From 13 crystals that contain hafnium, a crystal with a formation energy of −0.63 eV/atom, within 0.10 eV/atom, was sought. Each candidate was calculated individually with PBEsol in VASP 6.6.1. The table below gives the mean nearest-neighbour distance for each candidate, as obtained in previous calculations.

| candidate | structure | mean nearest-neighbour distance (Å) |
|---|---|---|
| ZrHfSi4 | C2/m | 2.5574 |
| HfTa3Si4 | Pmmn | 2.5975 |
| HfTiSi2O8 | I-4m2 | 1.6997 |
| Hf6AlSn | Pm-3 | 2.7958 |
| HfTi | Cm | 2.9279 |
| Zr2HfSiO8 | Pmmm | 1.9685 |
| Zr3Hf2N5 | Immm | 2.2434 |
| Zr2HfVN4 | Pmm2 | 2.1829 |
| HfNb2Pb3O9 | Cmmm | 2.1821 |
| ZrHfSi4 | P2/c | 2.6288 |
| Hf2N | rutile | 2.2090 |
| HfTa3Si4 | Pmmm | 2.5981 |
| HfTiWN3 | P3m1 | 2.1553 |

Earlier results for crystals that contain hafnium had shown a tendency for those with a larger mean nearest-neighbour distance to have a higher formation energy as well, and the search made use of this.

A first calculation for HfTa3Si4 (Pmmm) yielded a formation energy of −0.36 eV/atom.

The next candidate, ZrHfSi4 (C2/m), was chosen for its smaller mean nearest-neighbour distance of 2.5574 Å, because the previous value was too high. It gave −0.71 eV/atom.

With this result, the crystal that was looked for had been found.